## Adjusting the mean nearest-neighbour distance of GeBi2Te4 (single layer) by biaxial strain in its plane

This section describes a search for the biaxial strain in its plane that brings the mean nearest-neighbour distance of GeBi2Te4 (single layer) to 2.993 Å, within 0.001 Å. All runs use PBEsol in the unnamed plane-wave code. Calculations are available only at the following settings: -1.6, -0.8, 0, +0.8 and +1.6 %.

An initial calculation at 0 % yields 3.000 Å. At this stage the result is too high. It is known that stretching a crystal usually moves its atoms apart. The search therefore moves to −0.8 %, where the calculated value is 2.993 Å. As this lies within the tolerance, the search terminates here.